## Adjusting the biaxial strain in the (001) plane to reach a target band gap in ZrO2 (P4_2/nmc)

For ZrO2 (P4_2/nmc), we want to find the biaxial strain in the (001) plane at which the band gap comes to 3.45 eV, within 0.04 eV. We answer this with calculations using PBE in FLEUR MaX-R8.1. It helps to know from the start that runs are possible only at -1.5, 0, +1.5 and +3 % and at no setting in between.

We begin at 0 %. This first run gives 4.02 eV. The result is higher than we want, but one run cannot tell us the direction to take. We therefore make a second run at +3 %, which gives 3.45 eV. That result lies within the tolerance, and we can stop here. The search took two runs.